At which biaxial strain in the (001) plane does the in-plane stress of TiNiSi (Pnma) reach 1.101 GPa, within 0.200 GPa? We answer this with CHGNet 0.3.0 calculations in the chgnet package. Runs are only possible at the settings -2, -1, +1 and +2 %.

Starting at -2 %, the result is -2.315 GPa. More stretching needs more tensile stress. With the value so far too low, the search continues at +1 %, which yields 0.704 GPa.

Still short of the target, so we continue in the same direction to +2 % and get 1.605 GPa. The closest result is 0.704 GPa for +1 %, which is still outside the tolerance. Its neighbour setting gives a result on the other side of 1.101 GPa, so the target lies between +1 % and +2 %. A straight line through both results crosses the target at about +1.4 %.